## Mean nearest-neighbour distance of YFe3 (R-3m) and the biaxial strain in the (0001) plane required for a given value

The task is to find the biaxial strain in the (0001) plane at which YFe3 (R-3m) has a mean nearest-neighbour distance of 2.5665 Å, to within 0.0010 Å. The answer is sought through PET-OMat-S calculations in UPET. The available runs are limited to the settings -2, -1, 0, +1 and +2 %.

The search begins at 0 %, which gives 2.5713 Å.

The search has so far produced a value that is too high. Because stretching a crystal usually moves its atoms apart, it proceeds to -1 %, where the result is 2.5661 Å. That result lies within the tolerance, and the search is complete.